# Matching a target ionisation energy within films that contain germanium

Task: among 10 films that contain germanium, find one with an ionisation energy of 8.09 eV, within 0.10 eV. Method: r2SCAN. Program: GPAW. One candidate per run. These calculations start from structures relaxed with another method, PBEsol.

The candidates and their band gap, as known from earlier calculations, are as follows.

```
candidate,crystal structure,film,band gap (eV)
SiGeSn2(11-20),R3m,"4.3 Å, H-capped",2.0
Si5Ge(100),I-4m2,"5.8 Å, H-capped",1.7
Si3GeH(010),–,"13 Å, H-capped, H at the surface",0.8
GeSnO4(010),Cmmm,6.6 Å,1.8
SiGe2C(11-20),P3m1,7.1 Å,0.3
SiGe3Sn2(100),Imm2,"8.3 Å, H-capped",0.7
GeO2(100),rutile,11.1 Å,2.7
Si2Ge5C(11-20),P3m1,9.4 Å,0.4
TiGeO4(100),Cmmm,9.6 Å,1.5
Ge3Pb2Te5(11-20),–,"10 Å, Pb at the surface",0.3
```

The choice uses a trend seen before in films that contain germanium. Crystals of this kind with a larger band gap mostly have a higher ionisation energy. Start with Si2Ge5C(11-20). The run gives 4.96 eV. Too low. So the next candidate has a larger band gap. This is GeSnO4(010), at 1.8 eV. Result: 8.06 eV. It meets the target of 8.09 eV within the tolerance. The search stops after two runs.